**Search over biaxial strain in the (11-20) plane for a target mean nearest-neighbour distance of SiC (P3m1)**

The question addressed is at which biaxial strain in the (11-20) plane the mean nearest-neighbour distance of SiC (P3m1) reaches 1.900 Å, within 0.002 Å. This is answered by HSE06 calculations in the unnamed code. Only the settings -1.5, 0, +1.5 and +3 % are available for the runs.

A first run was made at -1.5 %, giving 1.861 Å. With the value so far being too low, the search is moved towards 0 %, because stretching a crystal usually moves its atoms apart. This run gives 1.882 Å.

Drawing a straight line through the last two results gives about +1.3 % for the target. At +1.5 %, the nearest setting available, 1.891 Å was found. A straight line through the last two runs reaches the target at about +3.0 %. The nearest available setting, +3 %, was run next and gave 1.900 Å. As the target is reached within the tolerance, the search is stopped. Four runs were made in all.